Searching crystals of three elements for a wanted bulk modulus

Our question: which of 12 crystals of three elements has a bulk modulus of 70.83 GPa, within 2.00 GPa? We calculate the bulk modulus for one candidate at a time, with Stillinger-Weber in LAMMPS. Before we start, here is the mean nearest-neighbour distance of each candidate, taken from earlier calculations.

```
candidate  structure  mean nearest-neighbour distance (Å)
CdZnS2         I-42d                                2.401
HgCdSe2           Cm                                2.624
HgCdSe2        P-4m2                                2.624
Hg7SeS6         Imm2                                2.543
ZnHg3S4           Cm                                2.442
Cd4HgTe5         I-4                                2.801
Zn3TeS2        I-4m2                                2.420
ZnCdSe2        I-42d                                2.505
Zn5HgSe6        P3m1                                2.465
ZnCd2Te3          Pm                                2.710
Cd3SeS2         P3m1                                2.539
Zn5Hg3S8          Pm                                2.376
```

We can use a trend seen in crystals of three elements. Those with a larger mean nearest-neighbour distance mostly have a lower bulk modulus.

Our first calculation is for Cd4HgTe5. It gives 42.56 GPa. With the result below the target, the search moved to Hg7SeS6, whose mean nearest-neighbour distance is smaller at 2.543 Å, and obtained 65.73 GPa. A linear estimate from the last two results points to a mean nearest-neighbour distance near 2.486 Å. The closest remaining candidate is ZnCdSe2, with 2.505 Å. Its result is 60.05 GPa. ZnCdSe2 did not behave as the rule of thumb predicts. Its result lies further from the target. So more than the mean nearest-neighbour distance is at play. On to the next step. To bring the value up, the next candidate has a smaller mean nearest-neighbour distance: CdZnS2 (2.401 Å). The result is 71.76 GPa. That is our crystal. In total we made four runs.